**Locating the biaxial strain in its plane that sets the film height of WMoS4 (single layer)**

We sought the biaxial strain in its plane at which the film height of WMoS4 (single layer) reaches 3.09 Å, within 0.01 Å, using SevenNet-l3i5 calculations in SevenNet. Only the settings -1.5, 0, +1.5 and +3 % can be computed.

The first run, at 0 %, gave 3.14 Å. The result exceeded the target. A second run at -1.5 % was needed to see which way to move, and it gave 3.17 Å. Drawing a straight line through the last two results gives about +2.5 % for the target. The closest setting available, +3 %, gave 3.09 Å. This lies within the tolerance of the target value. No further runs are needed.